## Locating a crystal with a given defect formation energy among point defects in crystals that contain nickel

In this exercise, the defect formation energy of 11 point defects in crystals that contain nickel is calculated one candidate at a time, using r2SCAN+rVV10 in the unnamed plane-wave code, until one comes within 0.1 eV of 1.4 eV.

Earlier calculations have already provided the outward shift of the neighbours for all the candidates, which are listed here.

| candidate | crystal structure | defect | mean outward shift of neighbours (Å) |
|---|---|---|---|
| NiO2 | P-3m1 | O vacancy, cell of 26 atoms | -0.01 |
| SrGa2NiPt | P4/nmm | Ni vacancy, cell of 29 atoms | -0.09 |
| Rb4Ni3Pd3S8 | C2 | Ni-on-Pd antisite (site 3 of 3), cell of 36 atoms | -0.13 |
| NiRuSiGe | P2_1 | Si-on-Ru antisite, cell of 32 atoms | 0.00 |
| Ni4CuAuSn2 | R-3m | Ni-on-Sn antisite, cell of 32 atoms | -0.06 |
| NiPdGe | P4/nmm | Ge vacancy, cell of 23 atoms | -0.05 |
| ThNi2 | cubic Laves | Th vacancy, cell of 23 atoms | -0.09 |
| MnNiHO3 | Cmc2_1 | Ni vacancy, cell of 23 atoms | 0.10 |
| Zr3Ni3Sb4 | I-43d | Ni vacancy, cell of 39 atoms | -0.06 |
| CaNi3O4 | Pm-3n | Ni vacancy, cell of 31 atoms | 0.14 |
| SrNi2Ge | P6_3/mmc | Ni-on-Ge antisite, cell of 32 atoms | -0.02 |

For point defects in crystals that contain nickel, previous calculations suggest that the outward shift of the neighbours and the defect formation energy tend to rise together. We choose the next candidate on that basis.

The search begins with the Si-on-Ru antisite in NiRuSiGe, for which the result is 3.6 eV. To bring the value down, we pick a crystal with a smaller outward shift of the neighbours: the Ni-on-Pd antisite in Rb4Ni3Pd3S8, at -0.13 Å. This gives -0.1 eV. To bring the value up, we pick a crystal with a larger outward shift of the neighbours: the Ge vacancy in NiPdGe, at -0.05 Å. This gives 2.6 eV. Too high. A smaller outward shift of the neighbours should help, so the Ni vacancy in SrGa2NiPt is next, with an outward shift of the neighbours of -0.09 Å. It gives 0.5 eV. The value lies below the target, and the next choice is therefore the Ni-on-Sn antisite in Ni4CuAuSn2, with a larger outward shift of the neighbours of -0.06 Å. Its result is 1.4 eV. This is the crystal we were looking for, so the search stops here.